At what share of Ge replaced by Si does Ti2WGe6 (C222) reach a density of 8.62 g/cm³, within 0.10 g/cm³? Calculations with r2SCAN in GPAW 26.7.0 can answer that, as follows. Only the following settings can be run: 0, 33.3, 50, 83.3 and 100 %.

The first calculation is at 83.3 % and yields 6.48 g/cm³. The value is below the target. With only one point the direction is unknown, so I tried 100 % next, which gives 6.01 g/cm³. The linear estimate from the last two runs is about 7 %. The nearest setting I can use is 0 %, and it gives 8.56 g/cm³. So 0 % does the job, giving 8.56 g/cm³. That took three runs altogether.